Problem: which of 8 crystals of space group P-3m1 has a net spin moment per atom of 0.301 μB, within 0.030 μB? The net spin moment per atom is calculated with AM05 in VASP, one candidate at a time. The crystal structures were relaxed beforehand with another method, PBEsol.

Given data: the density of states near the Fermi level of every candidate, taken from earlier calculations.

\begin{tabular}{lr}
\hline
candidate & DOS within 0.2 eV of the Fermi level (states/eV per atom) \\
\hline
VMnSb2 & 0.920 \\
VMnAs2 & 0.809 \\
Ba2VSiS6 & 0.382 \\
VMnP2 & 0.754 \\
CrFeTe2 & 0.500 \\
Co3Pt2 & 0.988 \\
MnFe3Co2 & 1.029 \\
Ti2CrN3 & 0.499 \\
\hline
\end{tabular}

Earlier results for crystals of space group P-3m1 show that those with a higher density of states near the Fermi level mostly have a larger net spin moment per atom. This guides the choice of the next candidate.

The search begins with VMnSb2, which gives 1.035 μB. Too high. Next is VMnP2, chosen for its lower density of states near the Fermi level of 0.754 states/eV per atom, and it gives 0.288 μB. The search therefore ends here, after two runs, with the crystal that reaches 0.301 μB.